For TaNbN2 (Pmma), the strain along [010] under uniaxial stress is sought at which the uniaxial stress equals -2.8 GPa within 0.5 GPa. The search uses PBE as implemented in Quantum ESPRESSO 7.5. Only the settings -1, -0.5, +0.5 and +1 % are available for these runs.

At +0.5 %, the starting point, the result is 2.6 GPa.

It is known that more stretching needs more tensile stress. With the present value too high, the search therefore moves to -0.5 %, which returns -2.6 GPa.

The target is reached to within tolerance, and the search ends.